MACE-MPA-0 calculations in MACE 0.3.16 locate the biaxial strain in the (001) plane that gives Co11Ru (Pmm2) a mean nearest-neighbour distance of 2.47 Å, within 0.01 Å. The setup permits calculations at -3, -2, -1 and 0 % and at no other settings.

Starting at −3 %, the result is 2.42 Å. The current result is too low, and stretching a crystal usually moves its atoms apart. The search therefore tries −1 % next and obtains 2.45 Å. A linear estimate from the last two results points to roughly +0.3 %, so the next run goes to 0 %, the closest available setting, and returns 2.47 Å. That meets the target of 2.47 Å within the tolerance, and the search stops.

The runs described above appear below in chronological order.

```
strain (%),mean nearest-neighbour distance (Å)
-3,2.42
-1,2.45
0,2.47
```